Our question: which of 11 crystals that contain platinum has a band gap of 0.71 eV, within 0.04 eV? We calculate the band gap for one candidate at a time, with r2SCAN+D3(BJ) in GPAW.

Each candidate's mean atomic mass is known in advance. The table gives it:

| candidate | structure | mean atomic mass (u) |
|---|---|---|
| PtSnSe4 | P2/m | 104.9 |
| TaPtSe4 | P-3m1 | 115.3 |
| PtSnS4 | P2/m | 73.7 |
| Pt2TeSe3 | P2/m | 125.8 |
| TiPtTe4 | P2/m | 125.6 |
| HfPt3Se5S3 | Pm | 104.6 |
| TiPtSe3S | P3m1 | 85.3 |
| ZrPt2Te3Se3 | Cm | 122.3 |
| HfPtS4 | P3m1 | 83.6 |
| PtSnSe3S | Pm | 97.1 |
| PtS2 | CdI2 type | 86.4 |

We can use a trend seen in crystals that contain platinum. Those with a higher mean atomic mass mostly have a smaller band gap.

We start with Pt2TeSe3. The result is 0.00 eV.

To bring the value up, the next candidate has a lower mean atomic mass: PtSnSe3S (97.1 u). The result is 0.63 eV.

Since the value is too low, a crystal with a lower mean atomic mass is chosen next. This is PtS2, with 86.4 u, and it gives 0.71 eV.

We have found the crystal we were looking for. The search is over.